**Locating the biaxial strain in the (0001) plane at which Sn3Te2Se (P-3m1) attains a required mean nearest-neighbour distance**

Using UPET with PET-OMAD-S, we determined which biaxial strain in the (0001) plane brings the mean nearest-neighbour distance of Sn3Te2Se (P-3m1) to 3.051 Å, allowing a deviation of 0.001 Å. Runs are available at -2.25, -1.5, -0.75 and 0 % and at no other settings.

Starting at 0 %, we obtain 3.061 Å. The value obtained so far is too high. Since stretching a crystal usually moves its atoms apart, the next run was made at −0.75 %, which gives 3.056 Å. A linear estimate based on the last two points places the target near −1.50 %. We therefore ran at −1.5 %, the closest setting available, and obtained 3.051 Å. As this falls within the tolerance, the search stops, having taken three runs in total.

A full record of the runs, in the order in which they were made, is given below.

| strain (%) | mean nearest-neighbour distance (Å) |
|---|---|
| 0 | 3.061 |
| −0.75 | 3.056 |
| −1.5 | 3.051 |